## Worked example: the biaxial strain in the (110) plane at which Mg2AgPd (P4/mmm) reaches a given minimum optical phonon frequency

Worked exercise: using PET-OMat-S in UPET, determine the biaxial strain in the (110) plane for which the minimum optical phonon frequency of Mg2AgPd (P4/mmm) equals 80 cm⁻¹ to within 1 cm⁻¹. Only the settings 0, +1.2, +2.4 and +3.6 % can be computed. Intermediate values are not available.

The opening run is made at 0 %, and it returns 93 cm⁻¹. The opening run, at an extreme setting, gave too high a value. That leaves settings on a single side. Next is +1.2 %, with a result of 86 cm⁻¹.

The straight line through the last pair of points crosses the target at about +2.2 %, so the next run is at +2.4 %, the nearest setting. It yields 80 cm⁻¹. This is within the tolerance, so the search stops here.